In this example we ask at which strain along [0001] under uniaxial stress the maximum zone-centre phonon frequency without LO shift of LiAlO2 (R-3m) reaches 868.55 cm⁻¹, within 1.00 cm⁻¹. We answer the question with calculations using rigid-ion Morse in LAMMPS 22 Jul 2025. It should be kept in mind that runs are possible at -4.5, -3, -1.5 and 0 % and at no other settings.

At -1.5 %, the calculated value is 858.56 cm⁻¹. Because the value is too low and one run gives no sense of direction, we make a second run, at -4.5 %. This gives 877.93 cm⁻¹. If we draw a straight line through the last two runs, it meets the target at roughly -3.0 %. We therefore take the nearest available setting, -3 %, and obtain 868.38 cm⁻¹. With this result the target is met within the tolerance. In total the search required three runs.